## A target minimum direct gap: choosing among crystals that contain gallium

Here the search runs over crystals, not settings: 13 crystals that contain gallium, each calculated in turn with PBE0 in VASP, until one has a minimum direct gap of 7.24 eV within 0.07 eV. The crystal structures were relaxed beforehand with another method, LDA. Each candidate's mean atomic mass is already available:

```
candidate          mean atomic mass (u)
Sc3GaN4 (Cmmm)                       33
GaInP2 (P-4m2)                       62
Sc3GaO6 (R3)                         30
Ga2InAs3 (Imm2)                      80
GaInSb2 (P-4m2)                     107
GaInN2 (P3m1)                        53
GaInN2 (P-4m2)                       53
Ga3As2P (P3m1)                       65
AlGa2In3N6 (P31m)                    50
GaInAs2 (P-4m2)                      84
Ga3SbAs2 (P3m1)                      80
GaInP2 (P3m1)                        62
Ga3AsP2 (P3m1)                       58
```

Among crystals that contain gallium, a higher mean atomic mass mostly goes with a smaller minimum direct gap, according to earlier results. This helps us choose.

Starting with AlGa2In3N6, we get a minimum direct gap of 2.54 eV. Too low. We pick a crystal with a lower mean atomic mass, Sc3GaO6 (30 u), and get 7.21 eV. That matches 7.24 eV closely enough, and we have found our crystal.